Locating the biaxial strain in the (0001) plane at which PdPt4 (R-3m) reaches a target density

Calculations with PBE in SIESTA 5.4.2 determine at which biaxial strain in the (0001) plane the density of PdPt4 (R-3m) comes to 18.86 g/cm³ within 0.02 g/cm³. The available settings are limited to -0.8, 0, +0.8 and +1.6 %.

We start at +1.6 % and obtain 18.72 g/cm³.

The current value is too low. Since stretching a crystal usually lowers its density, the next run uses +0.8 % and gives 18.85 g/cm³.

The result meets the target of 18.86 g/cm³ within the tolerance, so the search stops after two runs.